The task is to find, among 8 crystals with the rock-salt structure, one whose volume per atom equals 14.8 Å³ within 0.7 Å³. Each candidate is calculated in turn with VASP at the PBEsol level. Known values of the mean atomic mass are given for all candidates in the following table.

| candidate | mean atomic mass (u) |
|---|---|
| CdTe | 120.0 |
| GeO | 44.3 |
| InTe | 121.2 |
| FeAs | 65.4 |
| CeP | 85.5 |
| MgO | 20.2 |
| BP | 20.9 |
| YO | 52.5 |

For crystals with the rock-salt structure, a larger volume per atom has mostly been found together with a higher mean atomic mass in earlier results, and candidates are chosen on this basis. For YO, the first candidate, a volume per atom of 13.5 Å³ is calculated. The value falls short of the target. Next, FeAs is chosen for its higher mean atomic mass (65.4 u), and 14.5 Å³ is obtained. This is the crystal that was sought, and the search ends after two runs.